To find which of 11 films that contain aluminium reaches an electron affinity of 3.967 eV (within 0.070 eV), I calculated candidates one after the other using PBEsol in VASP. Before these calculations, I relaxed the structures with PBE. From calculations done before, the band gap of each candidate is as follows:

<table>
<tr><th>candidate</th><th>crystal structure</th><th>film</th><th>band gap (eV)</th></tr>
<tr><td>Al3AsN2(100)</td><td>Imm2</td><td>8.2 Å</td><td>1.44</td></tr>
<tr><td>AlBPN(11-20)</td><td>P3m1</td><td>9.5 Å</td><td>1.55</td></tr>
<tr><td>Al2AsP(11-20)</td><td>P3m1</td><td>7.9 Å</td><td>1.76</td></tr>
<tr><td>AlInS3(11-20)</td><td>R3c</td><td>12.7 Å</td><td>1.42</td></tr>
<tr><td>ScAl2N3(0001)</td><td>P-3m1</td><td>12.7 Å</td><td>2.70</td></tr>
<tr><td>AlN(10-10)</td><td>wurtzite</td><td>10.8 Å</td><td>2.60</td></tr>
<tr><td>YAl2InN4(11-20)</td><td>P3m1</td><td>8.5 Å</td><td>1.30</td></tr>
<tr><td>Al2In3P5(11-20)</td><td>R3m</td><td>4.1 Å</td><td>1.97</td></tr>
<tr><td>AlInSbAs(11-20)</td><td>R3m</td><td>8.7 Å</td><td>0.89</td></tr>
<tr><td>AlGa2SbAs2(100)</td><td>I-4m2</td><td>4.2 Å</td><td>1.01</td></tr>
<tr><td>AlInO3(11-20)</td><td>R3c</td><td>10.4 Å</td><td>1.70</td></tr>
</table>

For films that contain aluminium, previous results suggest that the band gap and the electron affinity mostly move in opposite directions. Candidates with a larger band gap should therefore have a smaller electron affinity, and I chose on that basis.

AlInSbAs(11-20) came first and gave 4.064 eV. Too high, so I picked YAl2InN4(11-20), whose band gap of 1.30 eV is larger. Its result was 3.136 eV. Going by a straight line through the last two results, a band gap of about 0.93 eV should hit the target. That made AlGa2SbAs2(100), with 1.01 eV, the next choice, and it gave 3.995 eV. That puts it within the tolerance, so I stopped the search with this crystal.